Reaching a chosen band gap in Al3GaO6 (R-3) by adjusting biaxial strain in the (0001) plane

For Al3GaO6 (R-3), we search for the biaxial strain in the (0001) plane that yields a band gap of 6.32 eV, allowing a deviation of 0.04 eV. Each trial is a calculation with HSE06@PBE in GPAW. It should be kept in mind that the geometries come from a prior relaxation with PBEsol. Runs can be made at -2, -1, 0, +1 and +2 %, but not at values in between or beyond these.

Starting at 0 %, we obtain 6.53 eV. The value so far lies above the target. Since one run cannot show the direction to go, we try +1 % next and obtain 6.33 eV. That is within the tolerance around the target of 6.32 eV, which brings the search to an end.